A wanted formation energy and where to find it among crystals that contain mercury

In this example we search 17 crystals that contain mercury for a formation energy of −0.80 eV/atom, allowing 0.06 eV/atom, and we calculate the formation energy of one candidate at a time with PBEsol in VASP 6.6.1.

We already know the mean atomic mass of all the candidates, and it is given in the following table.

| candidate | mean atomic mass (u) |
|---|---|
| Zn2CdHgSe2S2 (P3m1) | 83 |
| MgCd2HgTe4 (Cm) | 120 |
| Cd2Hg2TeSe3 (P3m1) | 124 |
| Zn2Hg6Te6SeS (R3m) | 138 |
| ErHgSn (half-Heusler) | 162 |
| Cu3Hg3P4 (P-43m) | 92 |
| MgHg3O4 (Pmmm) | 86 |
| NaHg3 (Cu3Au type) | 156 |
| AlHg3 (I4/mmm) | 157 |
| CdHgW2O8 (P2) | 67 |
| Sr2Hg (I4/mmm) | 125 |
| Ba2In2HgO6 (R-3m) | 73 |
| Hg3Pb2Te4Se (Imm2) | 161 |
| TlHgTe (Pnma) | 178 |
| Cd5HgSeS5 (Cm) | 83 |
| CoHgPb2O4 (P4/mmm) | 92 |
| HgPb3Se4 (P-43m) | 142 |

Our choice is guided by earlier results for crystals that contain mercury, in which a higher mean atomic mass mostly went along with a higher formation energy.

The search opens with TlHgTe, whose calculated formation energy is −0.12 eV/atom.

Since the result is too high, Sr2Hg comes next. Its mean atomic mass of 125 u is lower. The calculation gives −0.42 eV/atom.

As the last result is too high, we pick Cu3Hg3P4, whose mean atomic mass of 92 u is lower, and find 0.22 eV/atom.

Contrary to the rule of thumb, Cu3Hg3P4 took us further from the target, which shows that the mean atomic mass does not decide everything. The search goes on. As the last result is too high, we pick CdHgW2O8, whose mean atomic mass of 67 u is lower, and find −1.75 eV/atom.

Since the value is too low, the search turns to a higher mean atomic mass, choosing MgHg3O4 (86 u). It gives −0.80 eV/atom.

The result lies close enough to the target of −0.80 eV/atom, and this crystal is therefore the one sought.